Target: a density of 6.86 g/cm³, within 0.10 g/cm³. The candidates are 10 crystals that contain oxygen. We run vdW-DF-cx calculations in SIESTA 5.4.2, one crystal after another. Each candidate comes with a known mean atomic mass, shown here.

```
candidate  structure  mean atomic mass (u)
La2SO2         P-3m1                  68.4
GePbO2            Cm                  78.0
YAlO3           P3m1                  32.8
PbZrO3          Amm2                  69.3
SrCaSn2O6      I-42m                  46.1
MgSnO2        P2_1/m                  43.8
La2ScAlO6        R-3                  44.6
Ca3PbO         Pm-3m                  68.7
TiGeO4          Cmmm                  30.7
BiVO4           Cmmm                  54.0
```

For crystals that contain oxygen, earlier results link mean atomic mass and density. A higher mean atomic mass usually means a higher density. The choice follows that link. We start with SrCaSn2O6. The result is 5.79 g/cm³. Since the value is too low, we look for a higher mean atomic mass. BiVO4 has 54.0 u. It gives 6.87 g/cm³. This crystal matches the target within the tolerance. The search is done.